Here the goal is a Young's modulus of 186.54 GPa, to within 4.00 GPa, and the candidates are 10 crystals of space group R3. Using rigid-ion Morse in LAMMPS, we calculate them one at a time.

Earlier calculations already give the mean nearest-neighbour distance of each candidate, as listed below.

| candidate | mean nearest-neighbour distance (Å) |
|---|---|
| ZrTiCoNiO6 | 1.9863 |
| MgTi2CoO6 | 1.9292 |
| TiNi2SnO6 | 1.9710 |
| AlFe3O6 | 1.8706 |
| MgTiZnSnO6 | 1.9714 |
| Mg2ZrGeO6 | 1.9458 |
| Ti2ZnNiO6 | 1.9233 |
| ZrTiMn2O6 | 2.0042 |
| Mg4Ti2SiGeO12 | 1.8757 |
| ZrZn2GeO6 | 1.9416 |

Previous results give us a rule of thumb for crystals of space group R3. When their mean nearest-neighbour distance is larger, their Young's modulus is mostly lower, and this guides the choice. The search begins with ZrTiMn2O6, giving 172.03 GPa. That is too low, so the next pick has a smaller mean nearest-neighbour distance: ZrTiCoNiO6, at 1.9863 Å. It gives 178.60 GPa. A straight line through the last two results puts the target at a mean nearest-neighbour distance of about 1.9647 Å. Of the crystals left, TiNi2SnO6 comes closest, at 1.9710 Å, and it gives 201.15 GPa. A linear estimate from the last two results points to a mean nearest-neighbour distance near 1.9809 Å. Of those still untested, MgTiZnSnO6 is closest at 1.9714 Å, and it comes out at 178.72 GPa. The trail ends here without a match. The pattern in the data points to a mean nearest-neighbour distance somewhere between 1.9710 Å and 1.9714 Å, but no candidate that is still untested lies in that range. Of the crystals we did try, MgTiZnSnO6 came nearest, with 178.72 GPa.